For ZnGeP2 (I-42d), we ask which shear strain between [100] and [001] gives a minimum direct gap of 1.607 eV, with a tolerance of 0.005 eV, and answer it with r2SCAN runs in the unnamed plane-wave code. Runs can be performed at 0, +1.12, +2.25 and +3.38 %, but not at any intermediate setting.

At 0 %, the first result is 1.626 eV. A value that is too high at an end setting leaves only one direction open. Moving that way, we try +2.25 % next and find 1.564 eV. Fitting a straight line to the last two runs gives about +0.7 %. Running at +1.12 %, the nearest setting, yields 1.605 eV. This is within the tolerance, so the search ends here after three runs.